The search covers 12 crystals of space group P-43m, looking for a band gap of 0.783 eV within 0.090 eV, and each candidate is calculated individually with PBEsol in FLEUR MaX-R8.1. The geometries used here come from an earlier relaxation with PBE.

The table below gives the mean atomic mass of each candidate, which is already available.

<table>
<tr><th>candidate</th><th>mean atomic mass (u)</th></tr>
<tr><td>Al3BAs4</td><td>49</td></tr>
<tr><td>Al3InP4</td><td>40</td></tr>
<tr><td>Al3InSb4</td><td>85</td></tr>
<tr><td>Al4As3P</td><td>45</td></tr>
<tr><td>GaIn3As4</td><td>89</td></tr>
<tr><td>Si4GeC3</td><td>28</td></tr>
<tr><td>SiGe7</td><td>67</td></tr>
<tr><td>Zn4SeS3</td><td>55</td></tr>
<tr><td>PdPtSi</td><td>110</td></tr>
<tr><td>Al3BN4</td><td>18</td></tr>
<tr><td>Al3InN4</td><td>31</td></tr>
<tr><td>Al3InAs4</td><td>62</td></tr>
</table>

The choice of candidates is guided by earlier results for crystals of space group P-43m, in which a higher mean atomic mass has mostly gone together with a smaller band gap.

For the first candidate, Al3BN4, the calculated band gap is 3.232 eV. That is too high, so the next candidate should have a mean atomic mass that is higher: Al3InSb4, with 85 u. It gives 0.724 eV. This is the crystal we were looking for, so the search stops here.